Question: which pressure gives Al2Ga2AsP3 (Pm) a volume per atom of 21.457 Å³, within 0.030 Å³? It is answered by runs with PBE in GPAW 26.7.0. The setting must be one of 0, 0.5, 1, 1.5 and 2 GPa, as no other runs are possible.

Starting at 2 GPa, the result is 21.215 Å³. Known from physics: pressure lowers the volume per atom. With the current value too low, the search moves to 1.5 GPa and obtains 21.341 Å³. The straight line through the last two points meets the target near 1.04 GPa. Next, then, is 1 GPa, with 21.472 Å³. This meets the target: 1 GPa gives 21.472 Å³, after three runs.